# Finding the pressure that gives LuTi2BiO6 (P4/mmm) a chosen mean nearest-neighbour distance

The pressure is varied until the mean nearest-neighbour distance of LuTi2BiO6 (P4/mmm), calculated with LDA in the unnamed code, lies within 0.001 Å of 2.046 Å. The choice is limited to 0, 2, 4 and 6 GPa, since runs are possible only there.

A first run at 0 GPa yields 2.057 Å.

So far the result is too high, and pressure usually brings the atoms closer together. The search therefore continues with 2 GPa, giving 2.052 Å.

A straight line through the last two runs reaches the target at about 4.4 GPa. The nearest available setting, 4 GPa, gives 2.046 Å.

That is close enough to 2.046 Å. The search needed three runs in all.